The aim is to find, among 11 crystals of space group R-3m, one with a density of states near the Fermi level of 0.533 states/eV per atom to within 0.060 states/eV per atom. Each candidate is calculated in turn with r2SCAN in the unnamed plane-wave code. Below is the volume per atom of each candidate, as obtained in earlier calculations.

```
candidate  volume per atom (Å³)
KDyTe2                     35.9
CuPd                       13.4
ZrTiC2                     11.6
Hf2Ti2C3N                  11.2
In                         26.3
PdPt                       15.1
Pt4B                       14.1
ZnBe6Ni                     8.9
AgPd                       15.9
CoAg                       14.4
Pt                         15.4
```

Earlier results for crystals of space group R-3m show that those with a larger volume per atom mostly have a higher density of states near the Fermi level. This guides the choice of candidates.

Starting with AgPd, we obtain 0.448 states/eV per atom. To raise the value, the next candidate has a larger volume per atom. This is In at 26.3 Å³, giving 0.504 states/eV per atom. This is within the tolerance, so this crystal is the one sought.